## Tuning the density of AlGa4InN6 (Cm) by biaxial strain in the (010) plane

For AlGa4InN6 (Cm), the biaxial strain in the (010) plane is varied until the density is within 0.02 g/cm³ of 5.75 g/cm³. The runs use PBEsol in VASP 6.6.1. Only the following settings can be computed: -2, -1, 0, +1 and +2 %.

A first run at 0 % yields 5.90 g/cm³. The next run uses +2 % and gives 5.74 g/cm³. It was chosen because the value so far is too high and stretching a crystal usually lowers its density.

This run is within the tolerance. No further settings are tried. The exact target of 5.75 g/cm³ lies at about +1.88 % when interpolated between the runs.